Among 12 crystals of space group Cm, we look for an effective hole mass of 0.212 mₑ within 0.050 mₑ. Candidates are run one after another, with PBE+D3(BJ) in VASP 6.6.1.

Here is the band gap of each candidate, taken from earlier calculations.

| candidate | band gap (eV) |
|---|---|
| Mo2Se3S | 0.72 |
| WMo3Se4S4 | 0.78 |
| Ta2BiPS4O4 | 2.14 |
| Hf5Se7S3 | 0.43 |
| Mo3Te2S4 | 0.55 |
| InBi2SbTeSe5 | 0.34 |
| ZnCdBr2Cl2 | 3.05 |
| PtSn2Se5S | 0.60 |
| MgSn3O4 | 1.16 |
| Si2SeS3 | 2.29 |
| Sb2AsPS6 | 1.21 |
| Al6Te2Se3S | 1.07 |

We use a trend from earlier results for crystals of space group Cm: where the band gap is larger, the effective hole mass is mostly larger.

1. The first candidate is WMo3Se4S4. Its effective hole mass comes out as 0.827 mₑ.
2. This is too high, so we pick a crystal with a smaller band gap: Hf5Se7S3, at 0.43 eV. It gives 0.322 mₑ.
3. Fitting a straight line to the last two results points to about 0.35 eV in band gap. Among those left, InBi2SbTeSe5 is nearest with 0.34 eV. Its result is 0.210 mₑ.

This is the crystal we wanted. We stop here.